Using HSE06@PBE in GPAW 26.7.0, we searched among 12 crystals of three elements for one whose minimum direct gap is 1.79 eV, allowing a deviation of 0.06 eV, and calculated the candidates one by one. All calculations start from structures that had previously been relaxed with r2SCAN+D3(BJ). For each candidate we already had the mean atomic mass, as shown in the following table.

```
candidate	mean atomic mass (u)
ZrHf2S6 (P-3m1)	71.2
HfSn2S6 (P-3m1)	67.6
NbS2Br2 (P-1)	63.4
BiSbTe3 (C2/m)	142.7
ZnSn7O8 (Pmm2)	64.0
W2SeS3 (Pm)	90.5
AuBiF4 (Cmmm)	80.3
Sn4Se5S3 (Cm)	80.5
WSeS (P6_3mc)	98.3
Ga4TeSe3 (P-3m1)	80.4
Zr2HfS6 (P-3m1)	61.5
Be4I5Br3 (P1)	75.9
```

Earlier results for crystals of three elements show that those with a higher mean atomic mass mostly have a smaller minimum direct gap, and this was used to guide the choice of candidates.

The search opened with Zr2HfS6, which gave 2.68 eV. The result was too high. We therefore chose a candidate with a higher mean atomic mass, AuBiF4 with 80.3 u, and obtained 1.81 eV. This is the crystal that was sought, so the search ended here after two runs.